The aim was to find which of 13 crystals of three elements had a formation energy of -1.0009 eV/atom, within 0.1000 eV/atom. The formation energy was calculated for one candidate at a time with PBE in VASP 6.6.1. For each candidate the mean nearest-neighbour distance was known from earlier calculations, as listed in the following table.

```
candidate             mean nearest-neighbour distance (Å)
Al5AgS8 (F-43m)                                      2.36
ZrCdO3 (R32)                                         2.14
LaTaO4 (P-4m2)                                       2.17
Li6GaIn5 (P3m1)                                      2.88
FePdAs (P-62m)                                       2.51
YBiO4 (I4_1/amd)                                     2.07
InAgO (half-Heusler)                                 2.56
Mg3Cd5Te8 (Pm)                                       2.84
ScAuHg2 (Heusler)                                    2.98
Zn3Sb2P4 (P-43m)                                     2.58
Al3InO6 (Pm)                                         1.85
B2PN (P-4m2)                                         1.74
HfGe3F10 (Pmmm)                                      2.26
```

The candidates were ordered using earlier results for crystals of three elements: in those, a larger mean nearest-neighbour distance mostly meant a higher formation energy.

1. The first candidate was FePdAs, with a formation energy of -0.0270 eV/atom.
2. Too high, so the search moved to a smaller mean nearest-neighbour distance, choosing LaTaO4 at 2.17 Å. It gave -2.9186 eV/atom.
3. A linear estimate from the last two results pointed to a mean nearest-neighbour distance of about 2.40 Å. The nearest remaining candidate was Al5AgS8 (2.36 Å), which gave -0.9500 eV/atom.

Its result matched -1.0009 eV/atom within the tolerance, which made it the crystal looked for.